We search 13 crystals that contain chlorine for a minimum direct gap of 3.058 eV, within 0.200 eV, and calculate the minimum direct gap for one candidate at a time with G0W0@PBE in ABINIT 10.8.3. Before these calculations, we relax the crystal structures with PBE+D3(BJ).

Before the search, we collect the known mean atomic mass of every candidate in a table.

| candidate | mean atomic mass (u) |
|---|---|
| TiAsCl (P3m1) | 52.75 |
| Ti2BrN2Cl (Pmm2) | 39.85 |
| Li2CuBr2Cl (P3m1) | 45.45 |
| TiCdCl2O2 (Pmm2) | 43.86 |
| ZnCl2 (P4_2/nmc) | 45.43 |
| Na2CuBr2Cl (P3m1) | 50.80 |
| CuAsPCl (P3m1) | 51.22 |
| TiZnCl2O2 (Pmm2) | 36.02 |
| MgCl2 (Pmma) | 31.74 |
| InAuCl4 (C2/m) | 75.60 |
| MgCl2 (fluorite) | 31.74 |
| MgCdCl4 (P2/m) | 46.42 |
| TiHgCl2O2 (Pmm2) | 58.56 |

Among crystals that contain chlorine, a higher mean atomic mass mostly goes with a smaller minimum direct gap, according to earlier results. This guides which candidate I pick next.

1. The search opens with TiCdCl2O2, which gives 4.194 eV.
2. With the result above the target, we turn to a higher mean atomic mass. The candidate Na2CuBr2Cl has a mean atomic mass of 50.80 u and gives 3.044 eV.

The result falls within the tolerance, so this is the crystal the search is after.